### Choice of the pressure for a wanted minimum direct gap in MgZnSe2 (P6_3mc)

The pressure is sought at which the minimum direct gap of MgZnSe2 (P6_3mc) reaches 1.80 eV, within 0.02 eV. This is answered by calculations with LDA in VASP. Calculations can be carried out at 0, 2, 4 and 8 GPa, and at no other settings.

The starting point is 2 GPa. There, 1.70 eV is found. This result is too low. To find the direction, a second run is needed. At 0 GPa, it gives 1.59 eV. The last two runs are joined by a straight line. It meets the target at about 3.8 GPa. At 4 GPa, the nearest setting, 1.81 eV is found. With this, the tolerance is met after three runs. No further runs are made.